NiPd2PtSi4 (Pm): reaching a set lattice parameter a by adjusting pressure

This part concerns NiPd2PtSi4 (Pm). Using PET-MAD-S 1.6 calculations in UPET, I search for the pressure at which its lattice parameter a is 5.495 Å, give or take 0.003 Å. I can only run calculations at the following settings: 0, 1.5, 3, 4.5 and 6 GPa.

At 1.5 GPa I get 5.509 Å. The value so far was too high. Since pressure usually shortens the lattice parameters, I moved to 3 GPa, on the side this points to, and obtained 5.495 Å. Since this is within the tolerance, no further runs were needed.